## Finding the thickness of a film with (11-20) faces that gives CdTe (wurtzite) the wanted electron affinity

My target is an electron affinity of 3.96 eV for CdTe (wurtzite), with a tolerance of 0.03 eV. I vary the thickness of a film with (11-20) faces and calculate each setting with LDA in CP2K 2026.2. The crystal structures used here had already been relaxed with PBEsol before I ran these calculations. I can only run calculations at the following settings: 4.6, 6.9, 9.2 and 11.5 Å.

At 6.9 Å I get 3.72 eV. This is too low. One run does not tell me which direction to go, so I made a second run at 4.6 Å, which gives 3.32 eV.

The last step went the wrong way. The next run, at 9.2 Å on the opposite side, gives 3.85 eV. The last step went the right way but not far enough, so I moved on to 11.5 Å, which gives 3.96 eV. Since this is within the tolerance, no further runs were needed.